The pressure at which Te (P3_121) attains a chosen band gap

The aim here is to find the pressure at which Te (P3_121) has a band gap of 0.702 eV to within 0.030 eV. We address this with TASK in GPAW 26.7.0. All structures were taken from an earlier relaxation with r2SCAN. Runs are available at 0, 0.5, 1, 1.5 and 2 GPa and at no other settings.

Beginning at 0 GPa, we find 0.750 eV.
Because the first run was already at a limit of the range and came out too high, the remaining choices all fall on one side. 1 GPa was next in line and produced 0.532 eV.
The target lies between the results at 0 GPa and 1 GPa, so we ran next at 0.5 GPa, between the two. It gives 0.624 eV.
The search ends without a match. Settings 0 GPa and 0.5 GPa are neighbours, and their results bracket the target of 0.702 eV without either falling within the tolerance. The closest is 0 GPa, with 0.750 eV. Interpolating linearly between them puts the target at roughly 0.19 GPa.

The table below lists all of the runs described above, in the order in which they were carried out.

\begin{tabular}{lr}
\hline
pressure (GPa) & band gap (eV) \\
\hline
0 & 0.750 \\
1 & 0.532 \\
0.5 & 0.624 \\
\hline
\end{tabular}